Among 12 films with (11-20) faces that contain carbon, a crystal with a work function of 4.5 eV ± 0.1 eV is sought. Candidates are calculated one by one with PBE in VASP 6.6.1. Earlier calculations give the following values of the mean nearest-neighbour distance for the candidates.

```
candidate         crystal structure                   film  mean nearest-neighbour distance (Å)
SiC3(11-20)                     R3m                  8.5 Å                                1.590
HfNbC2(11-20)                  R-3m                  8.0 Å                                2.174
Nb2CN(11-20)                   P3m1                  8.3 Å                                2.017
Y2C(11-20)                        –  7 Å, Y at the surface                                2.294
HfWC(11-20)                    P3m1                  7.8 Å                                2.115
ZrWC(11-20)                    P3m1                  7.9 Å                                2.120
TiMoC(11-20)                   P3m1                  4.5 Å                                2.041
HfMoC(11-20)                   P3m1                  7.8 Å                                2.103
SiSnC2(11-20)                  P3m1                  5.0 Å                                1.905
HfMoCN(11-20)                  P3m1                  9.0 Å                                2.120
TiNbCN(11-20)                   R3m                  6.2 Å                                2.051
Si3GeSnC3(11-20)               P3m1                  6.8 Å                                1.941
```

Earlier results for films with (11-20) faces that contain carbon show that those with a larger mean nearest-neighbour distance mostly have a smaller work function. This guides the choice of candidates. Run 1: HfWC(11-20), work function 3.5 eV. The result is too low. SiSnC2(11-20), with a smaller mean nearest-neighbour distance of 1.905 Å, follows and gives 4.8 eV. From the last two results, a linear estimate places the target at a mean nearest-neighbour distance of about 1.953 Å. The candidate nearest to this is Si3GeSnC3(11-20), with a mean nearest-neighbour distance of 1.941 Å. It gives 4.5 eV. This meets the target within the tolerance, and the search among the crystals ends here.